**Which of the crystals that contain bromine has the formation energy I was after**

The question is which of 10 crystals that contain bromine has a formation energy of −1.403 eV/atom, within 0.020 eV/atom. I calculated the formation energy one candidate at a time with PBE in CP2K. From earlier calculations I already had the mean nearest-neighbour distance of each candidate:

| candidate | structure | mean nearest-neighbour distance (Å) |
|---|---|---|
| K2PtBr6 | Fm-3m | 2.785 |
| Cs2Ge2I3Br3 | Pmmm | 3.120 |
| K2SnPbBr6 | P4/mmm | 3.202 |
| Rb2SeBr6 | Fm-3m | 2.895 |
| Ba3CaBr8 | Pm-3m | 3.234 |
| Cs2Sn2Br3Cl3 | P-4m2 | 3.120 |
| Cs4CaSn2PbBr12 | I4/mmm | 3.175 |
| CsKPdBr4 | Pmmm | 2.823 |
| K2WBr6 | Fm-3m | 2.802 |
| LiNbBr3 | P6_3/mmc | 2.551 |

In earlier results for crystals that contain bromine, the ones with a larger mean nearest-neighbour distance mostly had a lower formation energy, which is what I used here. The first run, on Rb2SeBr6, gives −1.102 eV/atom. With the value too high, the next candidate is Cs2Sn2Br3Cl3, with a larger mean nearest-neighbour distance (3.120 Å). It yields −1.411 eV/atom. So this is the crystal I was looking for.